For PbS (rock salt), we look for the share of Pb replaced by Mg at which the density comes to 2.62 g/cm³, allowing a deviation of 0.20 g/cm³. Each run uses MACE-MPA-0 in MACE. Calculations are available only at the following settings: 0, 25, 50, 75 and 100 %.

A first calculation at 50 % returns 5.26 g/cm³.

The value is too high, but one result does not show the direction. A second run at 100 % gives 2.64 g/cm³.

Here the result meets the target within the tolerance, and the search is complete after two runs.